### Adjusting volume per atom to set the pressure of Ir (bcc)

For Ir (bcc), the volume per atom giving a pressure of -9.2 GPa, within 2.0 GPa, was sought. The runs used RPBE in VASP. Runs were available for 14.652, 15.873, 16.483 and 17.094 Å³, and only for these.

The search began at 17.094 Å³, which gave -24.3 GPa. It is known that a smaller volume means a higher pressure. With the value too low, 16.483 Å³ was chosen next and gave -18.0 GPa. A straight line through the last two runs reached the target at about 15.63 Å³. The nearest available setting was 15.873 Å³, which gave -10.0 GPa. The search ended here, since the result was within the tolerance.